The aim is to find the strain along [010] under uniaxial stress at which the uniaxial stress of WMo2S6 (Cm) reaches -1.67 GPa, within 0.30 GPa, using PBE+D3(BJ) calculations in VASP. At present, the calculations can be carried out at -1.5, -0.75, +0.75 and +1.5 % only.

A first run at +1.5 % comes out at 3.15 GPa. Our value at this stage is too high, and more stretching needs more tensile stress. The next setting is therefore +0.75 %, with a result of 1.62 GPa. Next, -0.75 % is chosen as the setting nearest to -0.86 %, where a straight line through the last two runs meets the target. It gives -1.73 GPa. That is close enough to -1.67 GPa, and the search stops after three runs.